How the biaxial strain in the (100) plane can bring Zr2HfTiSe8 (P2/m) to a wanted in-plane stress

At which biaxial strain in the (100) plane does the in-plane stress of Zr2HfTiSe8 (P2/m) come to -0.650 GPa, within 0.100 GPa? This question is answered here with rev-vdW-DF2 calculations in VASP 6.6.1. Only the settings -1, -0.5, +0.5 and +1 % were available for the runs.

At +1 %, the first calculation gives 1.198 GPa.

Physics gives a clear hint here: more stretching needs more tensile stress. With the value too high, the next setting to try was +0.5 %, and it produced 0.602 GPa.

The last two runs give a straight line that meets the target at roughly -0.55 %, and the run at the closest available setting, -0.5 %, gives -0.612 GPa.

This is close enough to the target of -0.650 GPa, so the search ended after three runs.